Let us find the biaxial strain in the (0001) plane at which MoSiC2 (P6_3mc) reaches an in-plane stress of -4.39 GPa, to within 0.90 GPa. We try settings one at a time, calculating each with the unnamed plane-wave code at the PBE level. For this exercise, a calculation can be done at -2, -1, +1 and +2 %, but not in between or beyond these values.

Our first try is at +2 %, and it comes out at 8.27 GPa. With the result too high, we use a piece of physics: more stretching needs more tensile stress. That puts the next setting at +1 %, and the calculation gives 4.32 GPa. Using a linear estimate through the last two points gives about -1.2 %. The nearest setting is -1 %, and there the value is -4.66 GPa. This is within the tolerance, so the search ends here.